Using LAMMPS with bond-order, I determine at which biaxial strain in the (110) plane the volume per atom of ZnTe (zinc blende) is 27.691 Å³, to within 0.020 Å³. My calculations are restricted to the settings 0, +0.5, +1 and +1.5 %, so I cannot evaluate any value in between.

The first run, at 0 %, gives 27.389 Å³.

The result so far is too low. Since stretching a crystal usually gives it more volume, I move to +0.5 %, which gives 27.535 Å³.

The linear estimate from the last two runs is about +1.03 %. The closest setting is +1 %. It gives 27.685 Å³.

With this the target is met, and I close the search after three runs.